Biaxial strain in the (110) plane as a control parameter for the density of Ga2TeS2 (I4_1md)

The biaxial strain in the (110) plane at which the density of Ga2TeS2 (I4_1md) equals 4.40 g/cm³ within 0.01 g/cm³ is sought. Calculations are carried out with PBEsol in the unnamed plane-wave code. No setting other than -0.75, 0, +0.75 and +1.5 % can be used in a run.

The search is started at 0 %, where 4.36 g/cm³ is found.

The value obtained so far is too low. Since stretching a crystal usually lowers its density, the next run is made with -0.75 %, which gives 4.41 g/cm³.

With this result inside the tolerance, the search is complete after two runs.

An exact value of 4.40 g/cm³ is expected at roughly -0.600 %, as estimated by interpolation between runs.